Selecting from crystals of space group R3m by mean nearest-neighbour distance

Among 11 crystals of space group R3m, we want one with a mean nearest-neighbour distance of 1.982 Å, give or take 0.030 Å. The calculations use PET-OMat-S+D3(BJ) in UPET 0.3.1 and treat one candidate per run.

To guide the choice, here is the mean atomic mass of every candidate, known before the search.

| candidate | mean atomic mass (u) |
|---|---|
| TiSiC2 | 25 |
| Ga4In3Sb7 | 105 |
| CdS | 72 |
| Hg7Se2S5 | 123 |
| Ga2SeS | 63 |
| Cd4Te3Se | 114 |
| Al7GaTe4Se4 | 68 |
| MgGaInO4 | 39 |
| MgZn3SeS3 | 49 |
| In2AsP | 84 |
| MgHgTe2 | 120 |

In earlier results for crystals of space group R3m, the mean nearest-neighbour distance has mostly been larger where the mean atomic mass is higher, so the mean atomic mass serves as a guide for picking candidates.

For the first candidate, Al7GaTe4Se4, the calculation gives 2.539 Å. The result is above the target. We move to a crystal with a lower mean atomic mass, TiSiC2 at 25 u, and obtain 1.932 Å. A straight line through the last two results puts the target at a mean atomic mass of about 29 u. Of the candidates left, MgGaInO4 comes nearest (39 u), and it gives 1.999 Å. This is the crystal the search was looking for.